## Screening films that contain gallium for a target electron affinity

Among 10 films that contain gallium, which reaches an electron affinity of 3.27 eV to within 0.03 eV? Unnamed-code calculations with HSEsol, one candidate at a time, will tell. Before the property calculations, each structure was relaxed with PBEsol. Previous calculations provide the band gap for each candidate, shown in the table.

```
candidate           crystal structure                   film  band gap (eV)
Al2GaInN4(100)                    I-4                  6.8 Å          0.874
Ga4Sb2AsP(11-20)                    –  8 Å, P at the surface          1.353
Ga4InAs5(11-20)                   R3m                  8.1 Å          1.567
GaAlP2(11-20)                     R3m                  9.6 Å          1.560
Ga2InAs3(100)                    Imm2                  6.1 Å          0.795
GaAlN2(11-20)                     R3m                  7.8 Å          3.137
Ga4Sb2AsN(11-20)                    –  8 Å, N at the surface          0.647
GaIn2Sb2As(010)                  Imm2                 13.3 Å          0.553
Ga5As3P2(11-20)                   R3m                  7.9 Å          1.625
Ga2In3As2P3(11-20)                R3m                  8.2 Å          1.749
```

The band gap serves as a guide here, since earlier results for films that contain gallium show that a larger band gap mostly comes with a smaller electron affinity.

1. First run: Al2GaInN4(100), giving 4.46 eV.
2. The value exceeds the target, so the next candidate has a larger band gap. GaAlN2(11-20), at 3.137 eV, gives 3.29 eV.

That is the crystal sought. Search complete after two runs.